Which of 10 crystals of space group Cm has a band gap of 0.38 eV, within 0.04 eV? The band gap is calculated for one candidate at a time with PBE+D3(BJ) in Quantum ESPRESSO 7.5.

Known values of formation energy, from earlier calculations, are collected in the table below for all candidates.

```
candidate   formation energy (eV/atom)
GaSbTeSe2                      -0.2671
AlInS3                         -0.8644
AlInSe3                        -0.6141
AlAgBr2Cl2                     -1.0991
Sb4Te3S3                       -0.1865
GaSb2AsP2                       0.1162
SiGeP2                         -0.0734
Bi2IBr                         -0.5589
AlInTe3                        -0.2661
Bi2Te2Se                       -0.2087
```

Among crystals of space group Cm, a higher formation energy has mostly gone with a smaller band gap in earlier results, and the search uses this as a guide.

For GaSb2AsP2, the first candidate, the result is 0.00 eV.

Too low. Moving to a lower formation energy, the next choice is SiGeP2 (-0.0734 eV/atom), which yields 0.35 eV.

Since the result falls within the tolerance of the target, this crystal is the answer and the search ends.